At what share of Hf replaced by In does HfSe2 (CdI2 type) reach a lattice parameter c of 6.207 Å, to within 0.005 Å? I run r2SCAN+rVV10 calculations in the unnamed plane-wave code to answer that. The available runs cover 0, 5.56, 11.11 and 25 %, with nothing in between.

Starting at 25 %, I get a value of 6.107 Å. A value below the target came from the very first run, which used an extreme setting. Only the settings on the opposite side are left, and 5.56 % is tried next, giving 6.184 Å. The last step goes the right way but not far enough, so I move on to 0 %. It gives 6.207 Å. That result is close enough to 6.207 Å, and the search ends after three runs.